For 11 crystals of space group Pmmm that contain copper, the mean nearest-neighbour distance is computed candidate by candidate with PBE in VASP until one reaches 2.671 Å within 0.020 Å. Prior values of mean atomic mass for every candidate are given in the table below.

| candidate | mean atomic mass (u) |
|---|---|
| MgAlCuAs2 | 53 |
| ZnCuSO | 44 |
| Ni2CuIr | 93 |
| CaCuSeO | 50 |
| CoNi2Cu3 | 61 |
| Cu3Pt | 96 |
| CuPbSO | 80 |
| Cu3Ag3AsN | 75 |
| CoCuAgPt | 106 |
| ZnAlCuBi2 | 115 |
| InCuAgPt | 120 |

Earlier results for crystals of space group Pmmm that contain copper show that a higher mean atomic mass mostly accompanies a larger mean nearest-neighbour distance. This trend guides the choice of candidates.

1. Initial candidate: CuPbSO, with 2.312 Å.
2. The result is too low. Next is a crystal with a higher mean atomic mass: InCuAgPt, with 120 u. It gives 2.807 Å.
3. A straight line through the last two results places the target at a mean atomic mass of about 109 u. The closest remaining candidate is CoCuAgPt (106 u), which gives 2.641 Å.
4. Assuming a straight line through the last two results, the target lies at a mean atomic mass of about 109 u. ZnAlCuBi2 (115 u) is closest and yields 2.763 Å.

We find no crystal that meets the criterion. The expected mean atomic mass lies between 106 u and 115 u, as inferred from the computed values and the rule used to select candidates. None of the candidates not yet computed has a mean atomic mass in that range. The closest computed value, 2.641 Å, belongs to CoCuAgPt.